**Selecting crystals that contain iron by formation energy**

Among 11 crystals that contain iron, one with a formation energy of -1.176 eV/atom within 0.030 eV/atom is sought. PBE calculations in GPAW 26.7.0 treat one candidate at a time. The mean atomic mass is already known for each candidate:

```
candidate	mean atomic mass (u)
FeSO4 (Cmcm)	25.3
BaFeAuAs2 (I-4m2)	108.0
Ga2FeSe4 (I-42m)	73.0
Fe8Co7Pd (P4/mmm)	60.4
ZrFeH2 (Cmmm)	37.3
Fe6As2P (P-6)	57.3
MnFeNi2Ge2 (P-3m1)	62.2
FeAuTe2 (P-3m1)	127.0
HfAlFe2Sb (I4mm)	87.8
MnFe2Ni9 (P-3m1)	57.9
FeNi2TeO6 (R3)	39.7
```

Among crystals that contain iron, a higher mean atomic mass has mostly gone with a higher formation energy in earlier results. The choice of the next candidate relies on this, within crystals that contain iron only.

The first candidate is FeAuTe2, with a formation energy of 0.067 eV/atom.

Above target, so a lower mean atomic mass is needed. FeSO4, at 25.3 u, gives -1.177 eV/atom.

The value lies within the tolerance, so this crystal is the answer to the search.